At what volume per atom does the pressure of Lu (fcc) reach 0.4 GPa, to within 0.3 GPa? Calculations with revPBE in VASP answer the question. Only certain settings are open to the calculations here, namely 28.975, 30.183, 31.39 and 33.804 Å³.

The opening run is made at 28.975 Å³ and returns 1.9 GPa. At this point the value is too high. It is well established that a smaller volume means a higher pressure, so 31.39 Å³ is the sensible next step. It gives -1.3 GPa. The linear estimate from the two latest runs is about 30.1 Å³. Running at 30.183 Å³, the nearest possible setting, gives 0.2 GPa. Close enough to the target of 0.4 GPa, that result ends the search.